The aim is to find, among 13 crystals of space group P-6m2, a crystal whose elastic constant C11 is 298 GPa to within 10 GPa. Candidates were calculated one after another using SevenNet-0 in SevenNet 0.13.0. Earlier calculations provide the volume per atom for every candidate, as given in the following table.

| candidate | volume per atom (Å³) |
|---|---|
| Zn5Co3Ru2 | 13.4 |
| AlW2N3 | 9.9 |
| Lu2GaInO6 | 13.1 |
| VW2N3 | 10.0 |
| ZrWC2 | 11.9 |
| RbCaCO3F | 15.7 |
| Y2ScAlO6 | 13.0 |
| TiMo2CN2 | 10.3 |
| YCo4Ni | 13.8 |
| VMo2N3 | 9.7 |
| Zn2PBr | 22.7 |
| In3Cu5 | 16.4 |
| VCr2N3 | 8.5 |

Earlier results for crystals of space group P-6m2 show that those with a larger volume per atom mostly have a lower elastic constant C11. This tendency guides the choice of the next candidate.

The value obtained for Zn2PBr, the starting candidate, is 71 GPa.

As the result falls short of the target, the search moves to a smaller volume per atom. The next candidate, In3Cu5 (16.4 Å³), yields 129 GPa.

The next candidate is ZrWC2, selected for its smaller volume per atom of 11.9 Å³, since the previous value was too low. Its result is 344 GPa.

The last two results define a straight line. It reaches the target at a volume per atom of about 12.9 Å³. Among those left, Y2ScAlO6 is closest, at 13.0 Å³, and gives 231 GPa.

No untried candidate has a volume per atom in the range from 11.9 Å³ to 13.0 Å³, which is where the results so far and the guiding rule place the wanted crystal. The search therefore stops here. The nearest value obtained was 344 GPa, for ZrWC2.